Goal: a volume per atom of 9.04 Å³ ± 0.02 Å³ for Si2GeSnO8 (Cmm2), by varying the biaxial strain in the (001) plane. Calculations: LAK, VASP. The calculations can be run at -3, -2, -1 and 0 % and at no other setting.

Start at 0 %, which gives 9.31 Å³. Stretching a crystal usually gives it more volume. With the value too high, the search moves to -2 %, which gives 9.05 Å³. This lies within the tolerance. Done after two runs.